# Finding the biaxial strain in the (001) plane at which Si2SnCO8 (C2) reaches a given volume per atom

Exercise: at which biaxial strain in the (001) plane does the volume per atom of Si2SnCO8 (C2) reach 12.59 Å³, within 0.02 Å³? We answer this with PBE calculations in VASP 6.6.1. Consider only -2.25, -1.5, -0.75 and 0 %, since runs at any other setting are not possible here.

The first run, at 0 %, gives 12.74 Å³. The current result is too high. It is known that stretching a crystal usually gives it more volume. The search therefore moves to -1.5 %, which gives 12.46 Å³.

From the last two runs, a linear estimate gives -0.80 %. The run at the nearest setting, -0.75 %, yields 12.60 Å³. Since this agrees with the target 12.59 Å³ within the tolerance, the search stops here.